Goal: find the share of B replaced by Al at which BN (P-6m2) has a bulk modulus of 105.5 GPa within 6.0 GPa, using rVV10 calculations in the unnamed plane-wave code. At settings other than 0, 16.7, 83.3 and 100 %, no runs can be done.

At 0 %, the first run gives 136.0 GPa. Starting from an extreme setting gave a value that was too high. That leaves settings on one side only, and 16.7 % comes next, with a result of 124.0 GPa. That step went the right way but not far enough, so 83.3 % is next. It gives 93.5 GPa. Between 16.7 % and 83.3 % lies the target, 105.5 GPa, but neither of these neighbouring settings comes within the tolerance. 83.3 % gives the closest result, 93.5 GPa. Interpolating linearly between the two results gives an estimate of about 57 %.